The aim is to find the biaxial strain in the (001) plane giving ZnCd2SeS2 (I-4m2) a mean nearest-neighbour distance of 2.4500 Å, accurate to 0.0006 Å. Each run is a WC calculation in GPAW 26.7.0. Any answer must be taken from the settings that can actually be run, which are -1, -0.5, 0, +0.5 and +1 %.

A first calculation at 0 % yields 2.4528 Å. The value so far is too high. Since stretching a crystal usually moves its atoms apart, the next run moves to -0.5 %, which gives 2.4501 Å. That is close enough to the target of 2.4500 Å, and the search stops after two runs.